Selecting from crystals with the rock-salt structure by density

One at a time, 8 crystals with the rock-salt structure are calculated with HSE06 in VASP until one has a density of 5.82 g/cm³, within 0.09 g/cm³.

Known values of mean atomic mass for the candidates:

```
candidate,mean atomic mass (u)
ZrB,51
InSb,118
CdTe,120
TlBi,207
LiF,13
InP,73
InAs,95
PbTe,167
```

Among crystals with the rock-salt structure, a higher mean atomic mass mostly goes with a higher density, according to earlier results. The search uses this.

1. First comes PbTe, which gives 8.07 g/cm³.
2. This is above the target. A candidate with a lower mean atomic mass should help, and InAs has one, at 95 u. Its result is 6.83 g/cm³.
3. Through the last two results, a straight line meets the target near a mean atomic mass of 36 u. ZrB, with 51 u, is closest of those left and gives 5.79 g/cm³.

This is the crystal that was looked for, and the search ends.